Finding, among crystals with the hcp structure, a crystal that meets a required elastic constant C13

The question here is which of 9 crystals with the hcp structure has an elastic constant C13 of 113 GPa, within 8 GPa. The elastic constant C13 is calculated with PBE in CP2K, for one candidate at a time.

The table below gives the mean nearest-neighbour distance of every candidate, taken from earlier calculations.

| candidate | mean nearest-neighbour distance (Å) |
|---|---|
| Ir | 2.73 |
| Re | 2.75 |
| Sc | 3.22 |
| Pd | 2.78 |
| Fe | 2.41 |
| Ru | 2.67 |
| Hf | 3.14 |
| Y | 3.55 |
| Os | 2.69 |

Earlier results for crystals with the hcp structure show that those with a larger mean nearest-neighbour distance mostly have a lower elastic constant C13. This guides the choice among the candidates.

We begin with Ru, for which the calculation gives 176 GPa. Being too high, this points towards a larger mean nearest-neighbour distance. The candidate Pd, with a mean nearest-neighbour distance of 2.78 Å, gives 122 GPa. To bring the result down, a crystal with a larger mean nearest-neighbour distance is chosen, namely Hf at 3.14 Å, and it yields 65 GPa. With the value of 122 GPa for Pd as the nearest result, the search has reached its end. What has been computed so far, read together with the rule that shaped the search, requires a mean nearest-neighbour distance between 2.78 Å and 3.14 Å. Among the candidates still untried, none has a mean nearest-neighbour distance in that range.